## Effective electron mass of Al5InTe3Se3 (single layer) as a function of biaxial strain in its plane

The task for Al5InTe3Se3 (single layer) is to find the biaxial strain in its plane that brings its effective electron mass to 0.29 mₑ, within 0.01 mₑ, using PBEsol calculations in VASP 6.6.1. Runs can be done at 0, +1, +2 and +4 % only.

First run at 0 %: 0.33 mₑ. With the starting run at the edge of the range and its value too high, all remaining candidates lie on one side. Result for +2 %: 0.25 mₑ. Fitting a straight line to the last pair of runs points to about +1.0 %. At +1 %, the nearest setting on offer, the result is 0.29 mₑ. Close enough to 0.29 mₑ. Done after three runs.